**Which biaxial strain in the (001) plane brings the Poisson's ratio of BaSe (rock salt) to a set value**

The question is which biaxial strain in the (001) plane gives BaSe (rock salt) a Poisson's ratio of 0.267, to within 0.001, and it is answered by PBEsol calculations in Quantum ESPRESSO 7.5. Calculations are available only at -1, -0.5, 0, +0.5 and +1 %, so the answer has to be chosen from among these settings.

A first calculation at 0 % yields 0.263. That lies below the target. To learn which way to move, we add a run at +1 %, which gives 0.253. Drawing a straight line through the last two results, we expect the target near −0.40 %. We therefore run at −0.5 %, the closest available setting, and obtain 0.267. This is within the tolerance, so the search ends here after three runs.